Target: an effective electron mass of 0.140 mₑ, within 0.010 mₑ, among 10 crystals that contain selenium. Method: r2SCAN+D4 in VASP, one candidate per run. Structural relaxation was not part of these runs. It had been done before, with r2SCAN+D3(BJ). For each candidate, the table lists the band gap obtained in earlier calculations.

```
candidate    structure  band gap (eV)
La2SeCl2F2        R-3m           3.07
GaIn3Se3S           Cm           0.95
In4TeSeS2           Cm           1.00
GaInSeS             Cm           1.55
Al4Se3S           P3m1           1.51
BiSb3Te5Se          Cm           0.32
In4SeS3             P1           1.53
Ga5In3Se6S2       P3m1           1.22
Ga4Te2SeS           Cm           0.89
GaIn3Te2SeS         Cm           0.79
```

For crystals that contain selenium, earlier results suggest that the band gap and the effective electron mass mostly rise together. Candidates with a larger band gap are therefore expected to have a larger effective electron mass.

1. The first run is for In4TeSeS2 and gives 0.161 mₑ.
2. Because the last result exceeds the target, GaIn3Se3S is taken next for its smaller band gap of 0.95 eV. Its result is 0.154 mₑ.
3. The value is too high, so the search turns to a smaller band gap: Ga4Te2SeS, at 0.89 eV, gives 0.224 mₑ.
4. The rule of thumb fails for Ga4Te2SeS, whose result moved away from the target. The band gap is not all that counts, and further candidates are tried. Since the value is too high, the next crystal should have a smaller band gap. The choice is GaIn3Te2SeS, at 0.79 eV, and it yields 0.135 mₑ.

That is within the tolerance, so this is the crystal the search was meant to find.